### Finding the biaxial strain in the (001) plane that gives ZrSi2 (Fddd) a chosen in-plane stress

For ZrSi2 (Fddd), the in-plane stress is to be brought to 3.15 GPa within 0.80 GPa by choosing the biaxial strain in the (001) plane. Runs use PET-OMAD-S in UPET 0.3.1. The choice is restricted to -3, -1.5, +1.5 and +3 %.

Starting at +3 %, the value comes out at 6.28 GPa. The value so far is too high. Since more stretching needs more tensile stress, the next setting is -1.5 %, on the side this points to. It gives -4.01 GPa. A straight line through the last two runs reaches the target at about +1.6 %. The nearest available setting, +1.5 %, gives 3.34 GPa. That is within the tolerance, so the search ends here.

Each run is listed below in the order it was done.

| strain (%) | in-plane stress (GPa) |
|---|---|
| 3 | 6.28 |
| -1.5 | -4.01 |
| 1.5 | 3.34 |